## Width of the top valence band of TlBiS2 (R-3m) as a function of isotropic strain

We search for the isotropic strain that brings the width of the top valence band of TlBiS2 (R-3m) to 1.51 eV within 0.03 eV, using PBE in the unnamed plane-wave code. We can run calculations only at 0, +0.6, +1.2, +1.8, +2.4 and +3 %.

Starting at 0 %, the result is 1.72 eV.

The search opens at the extreme end of the range, and the result there is too high. That leaves settings on one side only. We run +1.8 % next and obtain 1.39 eV.

A linear estimate from the last two results points to roughly +1.15 %, so the next run goes to +1.2 %, the closest available setting, and returns 1.49 eV.

This lies within the tolerance around the target of 1.51 eV, so the search stops after three runs.